**Finding the biaxial strain in the (110) plane that gives AgGaS2 (I-42d) a set volume per atom**

We want the biaxial strain in the (110) plane at which the volume per atom of AgGaS2 (I-42d) reaches 22.51 Å³, within 0.07 Å³. HSE06 calculations in the unnamed code answer this. Only a fixed set of settings is available: -3, -1.5, 0, +1.5 and +3 %.

The search starts at 0 %, with a result of 21.77 Å³. Physics points the way here: stretching a crystal usually gives it more volume. With the value too low, we pick +3 %. The result is 22.54 Å³. This lies within the tolerance of the target, so the search ends. To hit 22.51 Å³ exactly, the setting would be about +2.88 %, by interpolation between the runs.